This study searches 9 crystals that contain magnesium for a minimum direct gap of 0.407 eV within 0.100 eV. Each candidate is evaluated in turn with LDA as implemented in VASP 6.6.1. Previously computed values of the mean nearest-neighbour distance are collected for all candidates in the following table.

| candidate | structure | mean nearest-neighbour distance (Å) |
|---|---|---|
| MgZn3PbS5 | R3m | 2.365 |
| MgSn2Br6 | P-31m | 2.715 |
| MgSi2O4 | Imma | 1.778 |
| MgSiN2 | I-42d | 1.828 |
| LaMgAlO4 | I4mm | 1.876 |
| MgCdS2 | P-4m2 | 2.443 |
| Mg2Hg2Te2SeS | Pmm2 | 2.586 |
| Mg3Zn2O5 | C2/m | 2.083 |
| MgZn3Sn2Se6 | P31m | 2.494 |

Previous results for crystals that contain magnesium reveal an inverse correlation: those with a larger mean nearest-neighbour distance mostly exhibit a smaller minimum direct gap. This informs the order of evaluation. For the first candidate, MgZn3Sn2Se6, the calculated minimum direct gap is 0.626 eV. Since the result lies above the target, the next candidate should have a larger mean nearest-neighbour distance. The choice is Mg2Hg2Te2SeS (2.586 Å), giving 0.413 eV. The target is reproduced within the tolerance, and this crystal is accordingly selected.